This section seeks the strain along [11-20] under uniaxial stress at which Sb8Te9 (R-3m) attains a volume per atom of 30.84 Å³, to within 0.02 Å³, using revPBE+D3(BJ) as implemented in CP2K. Calculations are available only at -2, -1, 0, +1 and +2 %, so the answer can be given only in terms of these settings.

A first calculation at 0 % gives a value of 30.77 Å³. It is established that stretching a crystal usually gives it more volume. As the value found up to this point is too low, the search continued at +2 %, where the calculation gave 30.90 Å³. A linear estimate based on the last two runs puts the target near +1.1 %. Since the closest setting available is +1 %, the run is made there, with a result of 30.84 Å³. The result is thus within the tolerance, which concludes the search after three runs.

The complete sequence of runs set out above is given in the table below, from the first calculation to the last.

```
strain (%)  volume per atom (Å³)
0                          30.77
2                          30.90
1                          30.84
```